Using MACE-MPA-0 in MACE 0.3.16, we calculate the shear modulus of 12 crystals of space group C2/m that contain oxygen one after the other until one of them comes within 3 GPa of 60 GPa.

The table below gives the volume per atom for each candidate, taken from earlier calculations.

| candidate | volume per atom (Å³) |
|---|---|
| Lu2ScAlO6 | 11.3 |
| TiSiSn2O8 | 10.9 |
| ZrSiSn2O8 | 11.5 |
| Ba2SnPbO6 | 15.5 |
| ScAlCu2O4 | 11.7 |
| Mg4HfSiO8 | 11.0 |
| HfSiSn2O8 | 11.3 |
| Sr4TiSnO8 | 14.6 |
| Y2InCu3O6 | 15.5 |
| LuYSi2O7 | 13.1 |
| ZrHf2VO8 | 10.7 |
| Hf4TiO10 | 10.6 |

In crystals of space group C2/m that contain oxygen, as earlier results show, the shear modulus mostly decreases as the volume per atom becomes larger. This served as our guide in the search.

We start with Ba2SnPbO6, which gives 45 GPa. The last result falls short, so we go to Sr4TiSnO8, where the volume per atom is smaller (14.6 Å³). The calculation gives 60 GPa. This crystal is the one the search was after. Finding it took two runs in total.